We look for the biaxial strain in the (0001) plane that brings the density of MoN (P6_3/mmc) to 8.936 g/cm³, allowing a deviation of 0.010 g/cm³. Each run uses SevenNet-l3i5 in SevenNet. Only the settings -0.8, 0, +0.8 and +1.6 % are available for the runs, so the answer has to be one of these.

We start at -0.8 %. The result is 9.025 g/cm³. The value so far is too high. Since stretching a crystal usually lowers its density, the next setting to try is 0 %, which gives 8.937 g/cm³. This meets the target of 8.936 g/cm³ within the tolerance, and the search ends.